**Determination of the biaxial strain in the (100) plane at which BaSn2PbO6 (Amm2) attains a prescribed minimum direct gap**

The aim is to find the biaxial strain in the (100) plane that brings the minimum direct gap of BaSn2PbO6 (Amm2) to 1.32 eV, within 0.03 eV. This is done by a sequence of calculations with PBEsol in SIESTA. The settings open to calculation are restricted to -4.5, -3, -1.5 and 0 %.

At -3 %, the first run yields 1.75 eV. This value is too high. Since a single run does not show in which direction to proceed, a second run is made at 0 %. It gives 1.31 eV. The search therefore ends at 0 %, whose value of 1.31 eV satisfies the target of 1.32 eV.